# Looking through crystals of the Cu3Au type for a given density

So here's the problem: of 16 crystals of the Cu3Au type, which one has a density of 10.4 g/cm³, to within 0.5 g/cm³? We'll compute the density one candidate at a time, with LDA in VASP 6.6.1. Here's the mean atomic mass of each candidate, known before we start.

```
candidate,mean atomic mass (u)
TiNb3,81.6
Ni3Pt,92.8
YSn3,111.3
ScPd3,91.1
SrBe3,28.7
Sr3Ag,92.7
AuTc3,122.0
SrMg3,40.1
Cu3Pt,96.4
In3Sb,116.6
LiTi3,37.6
SrCa3,52.0
CaZn3,59.1
HfRu3,120.4
PtTc3,121.5
LuSc3,77.5
```

Earlier results for crystals of the Cu3Au type show that those with a higher mean atomic mass mostly have a higher density. That gives us a way to choose the next candidate.

Let's begin with CaZn3. Its density is 5.4 g/cm³.

The value is below the target, so we move to Ni3Pt, with its higher mean atomic mass of 92.8 u. It gives 13.6 g/cm³.

Using a straight line through the two latest results, we'd want a mean atomic mass of about 79.6 u. Among those left, TiNb3 is nearest at 81.6 u, and its result is 7.9 g/cm³.

If we draw a straight line through the last two points, the target sits at a mean atomic mass near 86.5 u. The closest remaining candidate is ScPd3, at 91.1 u, which gives 10.1 g/cm³.

This result falls within the tolerance, which makes this crystal the one being looked for.